Matching a set formation energy within a group of crystals of space group Pm

Which of 11 crystals of space group Pm has a formation energy of -0.344 eV/atom, within 0.020 eV/atom? The formation energy is calculated for one candidate at a time, with PBEsol in VASP.

The mean nearest-neighbour distance of every candidate is known from earlier calculations. It is listed in the following table.

| candidate | mean nearest-neighbour distance (Å) |
|---|---|
| Pd2Pt6Si7Ge | 2.4286 |
| Na3LiScNbN4 | 2.1689 |
| CdSnH2O4 | 1.4247 |
| NiPd3Si2Ge2 | 2.3939 |
| Ta2RuCN2 | 2.0239 |
| Al4SbAsP2 | 2.4194 |
| Pt3SnTe2Se3S3 | 2.4808 |
| HgSnPb2Te3Se | 2.8816 |
| Mg2BeCd2HgS6 | 2.3464 |
| Al3In3Sb5N | 2.4797 |
| Ta2VCN2 | 2.0568 |

Among crystals of space group Pm, a larger mean nearest-neighbour distance mostly goes with a higher formation energy, according to earlier results. The search made use of this.

1. First, Pd2Pt6Si7Ge is tried. It gives a formation energy of -0.693 eV/atom.
2. This falls short of the target. Pt3SnTe2Se3S3 is chosen next, since its mean nearest-neighbour distance of 2.4808 Å is larger. The result is -0.348 eV/atom.

This crystal is the one sought. The search needed two runs in total.